Finding the biaxial strain in the (0001) plane that gives YAlO3 (R-3c) a target mean nearest-neighbour distance

At which biaxial strain in the (0001) plane does the mean nearest-neighbour distance of YAlO3 (R-3c) come to 1.9515 Å, within 0.0020 Å? Calculations with PBE in VASP answer this. At present, the runs are limited to -2, -1, 0, +1 and +2 %.

A first calculation at 0 % yields 1.9755 Å. The value so far is too high. Since stretching a crystal usually moves its atoms apart, the next run uses −2 %, which gives 1.9512 Å. That result is close enough to 1.9515 Å, and the search stops after two runs. By interpolation, the setting for exactly 1.9515 Å is about −1.98 %.